The aim was to identify, among 11 crystals that contain oxygen, a crystal whose density is 5.0 g/cm³ to within 0.2 g/cm³, with each candidate calculated in turn by MACE-MPA-0 in MACE 0.3.16.

The following table lists the mean atomic mass, already known, for each of the candidates.

\begin{tabular}{lrr}
\hline
candidate & structure & mean atomic mass (u) \\
\hline
Li2HfWO6 & C2 & 47 \\
CaGeO3 & Pnma & 32 \\
SrCaHfIrO6 & I-4 & 59 \\
Mg5CuO6 & C2/m & 23 \\
NaTaO3 & Fd-3m & 50 \\
Lu2Y2S3O3 & C2 & 67 \\
ZrHfPb2O6 & Pmm2 & 78 \\
Al4Ga4Si3GeO20 & P1 & 27 \\
CuRh2O4 & spinel & 48 \\
Au8SO3 & P-42m & 138 \\
BaSrRhO4 & I4mm & 56 \\
\hline
\end{tabular}

Among crystals that contain oxygen, a higher mean atomic mass has mostly gone with a higher density in earlier results, and the choice of candidates is guided by this.

1. The search starts with ZrHfPb2O6, which yields a density of 8.7 g/cm³.
2. With the result above the target, we turned to Al4Ga4Si3GeO20, whose mean atomic mass of 27 u is lower, and found 3.8 g/cm³.
3. A linear estimate from the last two results places the target near a mean atomic mass of 39 u. The closest remaining candidate is CaGeO3, with 32 u. It gives 5.0 g/cm³.

This crystal is therefore the one that was looked for, and the search ends after three runs.